Among 10 films that contain titanium, a crystal with a density of states near the Fermi level of 0.86 states/eV per atom, within 0.05 states/eV per atom, was sought. Candidates were calculated one after another with PBE in VASP 6.6.1.

The table below lists the mean nearest-neighbour distance of the candidates, as obtained in earlier calculations.

| candidate | crystal structure | film | mean nearest-neighbour distance (Å) |
|---|---|---|---|
| TiTa2Si6(001) | C222 | 19.8 Å | 2.58 |
| Zr2TiN3(10-10) | P-3m1 | 8.3 Å | 2.10 |
| Ti2Ta(11-20) | – | 9 Å, Ta at the surface | 2.76 |
| TiTa3(010) | Cmmm | 4.7 Å | 2.68 |
| TiCu2W(001) | – | 12 Å, W at the surface | 2.60 |
| Ti2AlC(10-10) | P6_3/mmc | 5.3 Å | 2.23 |
| Ti2N(001) | rutile | 6.1 Å | 1.98 |
| Ti2Al(11-20) | – | 9 Å, Al at the surface | 2.79 |
| TiVO4(100) | P-42_1m | 4.6 Å | 1.81 |
| HfTiNi2Si4(100) | – | 8 Å, Hf at the surface | 2.42 |

Previous results for films that contain titanium indicated that the mean nearest-neighbour distance and the density of states near the Fermi level mostly rose together, with a larger mean nearest-neighbour distance usually meaning a higher density of states near the Fermi level. This informed the selection.

The search began with TiVO4(100), which gave 0.35 states/eV per atom. Since the result was too low, the next candidate was chosen with a larger mean nearest-neighbour distance. This was Ti2AlC(10-10) (2.23 Å), which gave 0.84 states/eV per atom. With this result the crystal being looked for had been found, after two runs.